## Finding a crystal with a chosen substitution energy among mercury-doped crystals

PBE+D3(BJ) calculations in GPAW 26.7.0, one candidate at a time, are used to find which of 15 mercury-doped crystals has a substitution energy of 0.552 eV to within 0.030 eV. The table lists the distance to the site's neighbours of each candidate, taken from earlier calculations.

```
candidate	crystal structure	defect	mean distance to neighbours (Å)
GaInTe2	P-6m2	Hg-doped, cell of 32 atoms	2.8198
AlGa5As6	P3m1	Hg-doped, cell of 36 atoms	2.6036
Ga2In2Se3S	P3m1	Hg-doped, cell of 32 atoms	2.6321
Ga4SeS3	Cm	Hg-doped, cell of 32 atoms	2.6147
Ga2SeS	P-6m2	Hg-doped, cell of 32 atoms	2.6292
VSbS4	P-6m2	Hg-doped, cell of 24 atoms	2.6336
Ga3InTe2Se2	P3m1	Hg-doped, cell of 32 atoms	2.6746
Ga4TeSe2S	P3m1	Hg-doped, cell of 32 atoms	2.6264
GaInSe2	R3m	Hg-doped, cell of 28 atoms	2.7254
GaIn3Se3S	P3m1	Hg-doped, cell of 32 atoms	2.6967
Ga4Se3S	P3m1	Hg-doped, cell of 48 atoms	2.5823
Ga2In2TeSe3	P3m1	Hg-doped, cell of 32 atoms	2.6581
GaSe	R3m	Hg-doped, cell of 28 atoms	2.6580
Al4TeSeS2	P3m1	Hg-doped, cell of 32 atoms	2.6471
Ga4TeSe3	P3m1	Hg-doped, cell of 32 atoms	2.7731
```

Among mercury-doped crystals, a larger distance to the site's neighbours has mostly gone with a lower substitution energy in earlier results. The search uses this to pick candidates.

1. Hg-doped GaIn3Se3S is calculated first and gives 1.196 eV.
2. Above target. Next is Hg-doped GaInTe2, with a larger distance to the site's neighbours of 2.8198 Å: 0.569 eV.

That is within the tolerance around the target of 0.552 eV, so this crystal is the answer. The search took two runs.